The task is to find, among 9 crystals that contain lutetium, one with an extinction coefficient at 193 nm of 1.087 ± 0.030. Candidates are calculated one after another with PBEsol in VASP.

For each candidate, the table lists the band gap obtained in earlier calculations.

```
candidate          band gap (eV)
LaLu2YO6 (Pmn2_1)           4.41
Lu3ScSb4 (Pm-3m)            0.00
LaLuO3 (Pnma)               4.16
LuScC3N6 (Cm)               1.93
LuYO3 (Pnma)                4.22
LaLuAl2O6 (P-3m1)           3.23
Lu2YAlN (P4/mmm)            0.00
LuYN2 (P-3m1)               0.00
Lu3AlN (Pm-3m)              0.00
```

Among crystals that contain lutetium, a larger band gap has mostly gone together with a lower extinction coefficient at 193 nm in earlier results. The search uses this as a guide. Starting with LaLuAl2O6, the calculated extinction coefficient at 193 nm is 0.906. The result lies below the target, which points to a smaller band gap. The next candidate is Lu3ScSb4, with 0.00 eV, and it gives 2.122. The value is too high. We move to a larger band gap and take LuScC3N6 (1.93 eV), which gives 1.385. The search ends here without a match. From the results so far and the rule that guided the search, the wanted crystal should have a band gap between 1.93 eV and 3.23 eV, but none of the untried candidates falls in that range. The closest result was that of LaLuAl2O6, with 0.906.